This search goes through 12 crystals that contain scandium looking for a volume per atom of 17.2 Å³, within 0.7 Å³. We run PBEsol in VASP 6.6.1 on one candidate at a time. Here is the mean atomic mass of each candidate, which we already know:

| candidate | structure | mean atomic mass (u) |
|---|---|---|
| YSc2AlO6 | R-3 | 30.18 |
| LaScIn2O6 | P-6m2 | 50.95 |
| ScAlGa2N4 | Pm | 33.43 |
| Sc2AlRuO6 | P4/mmm | 31.40 |
| YScB4N6 | Cm | 21.76 |
| Ba2SrSc2S6 | I4mm | 58.60 |
| ScAl4Ga2InO12 | Pm | 29.96 |
| CsScBrCl2 | P4/mmm | 65.73 |
| Sc6Al3GaIn2N12 | P-1 | 34.09 |
| ScGaIn2Te6 | P-6m2 | 110.99 |
| ScZn2Ge2 | I4/mmm | 64.20 |
| YScAl2As4 | I4/mmm | 60.94 |

For crystals that contain scandium, past results suggest that a larger volume per atom usually comes with a higher mean atomic mass. We pick candidates with that in mind.

1. Starting with YScB4N6, we get a volume per atom of 8.1 Å³.
2. That is too low, so we moved to a crystal with a higher mean atomic mass: LaScIn2O6, at 50.95 u. It gives 14.6 Å³.
3. Drawing a straight line through the two latest results, the target should sit at a mean atomic mass of roughly 62.63 u. Among those left, ScZn2Ge2 is nearest at 64.20 u. Its result is 17.2 Å³.

That matches the target of 17.2 Å³, so this crystal is our answer and the search is done.